## Finding the biaxial strain in the (001) plane that gives CoNi4Si10 (I4/mmm) a chosen density

Our goal: tune the biaxial strain in the (001) plane until the density of CoNi4Si10 (I4/mmm) comes to 4.86 g/cm³, to within 0.01 g/cm³. Each run is a PET-OMat-S calculation done in UPET. The list of possible settings is short: -2, -1, 0, +1 and +2 %. Nothing outside that list can be run.

A first run at 0 % gives 4.84 g/cm³. The value so far is too low. We know that stretching a crystal usually lowers its density, so the next setting should be on the side this points to. That is -2 %, and it gives 4.90 g/cm³. From the last two runs, a linear estimate says about -0.7 %. We go to -1 %, as close as we can get, and the result is 4.87 g/cm³. That is within the tolerance, and the search stops after three runs.

Laid out in order, the runs look like this.

\begin{tabular}{lr}
\hline
strain (\%) & density (g/cm³) \\
\hline
0 & 4.84 \\
-2 & 4.90 \\
-1 & 4.87 \\
\hline
\end{tabular}